### Finding the strain along [110] under uniaxial stress at which Ba4Ti5PbO15 (P4/mmm) reaches a target mean nearest-neighbour distance

Which strain along [110] under uniaxial stress gives Ba4Ti5PbO15 (P4/mmm) a mean nearest-neighbour distance of 2.1632 Å, within 0.0007 Å? Runs with MACE-MPA-0 in MACE are carried out until this is settled. Calculations can be carried out only at the following settings: -1.5, -1, -0.5 and 0 %.

At 0 %, the calculation yields 2.1716 Å. The value obtained so far is too high. Since stretching a crystal usually moves its atoms apart, the next run uses −1 %, which gives 2.1646 Å. The last step went in the right direction but not far enough, so the next run is made further on, at −1.5 %. It gives 2.1609 Å. Since −1.5 % and −1 % are neighbouring settings whose results bracket the target of 2.1632 Å, and neither result is within the tolerance, no available setting satisfies the condition. The nearest result is 2.1646 Å, obtained with −1 %. By linear interpolation the target corresponds to about −1.19 %.